## Adjusting the biaxial strain in the (001) plane to set the c-axis Drude plasma energy of Rh (fcc)

Calculations with PBEsol in FLEUR MaX-R8.1 were made to find at which biaxial strain in the (001) plane the c-axis Drude plasma energy of Rh (fcc) would come to 10.47 eV, with a tolerance of 0.02 eV. Calculations could be performed at -1.6, -0.8, +0.8 and +1.6 %, and at these settings alone.

The value obtained in the first run, at −0.8 %, was 10.37 eV. As the result lay below the target and the direction was not yet known, a second run was made at +1.6 %. This gave 10.07 eV. A straight line through the last two runs reached the target at about −1.60 %. The nearest available setting was −1.6 %, which gave 10.47 eV. With this value inside the tolerance, the search was complete after three runs.